A target density for Ga2AsP (R3m): search over the strain along [11-20] under uniaxial stress

The density of Ga2AsP (R3m) is to be brought to 4.541 g/cm³, within 0.005 g/cm³. The required strain along [11-20] under uniaxial stress is found by runs with PBE, done in VASP 6.6.1. No settings other than -2, -1, 0, +1 and +2 % can be used for the runs.

The first run is made at -2 %. It gives 4.632 g/cm³. -1 % is chosen next. The reason is that the current value is too high and stretching a crystal usually lowers its density. The run at -1 % gives 4.604 g/cm³. The last two runs are joined by a straight line. It meets the target at about +1.3 %. At +1 %, the nearest setting, 4.552 g/cm³ is found. The step went the right way. It fell short, so +2 % is taken next. It gives 4.527 g/cm³. Between +1 % and +2 %, no further settings are available. The target of 4.541 g/cm³ falls between their results, but neither is within the tolerance. The closer value, 4.552 g/cm³, is given by +1 %. By a straight line between the two results, the target would be reached at about +1.4 %.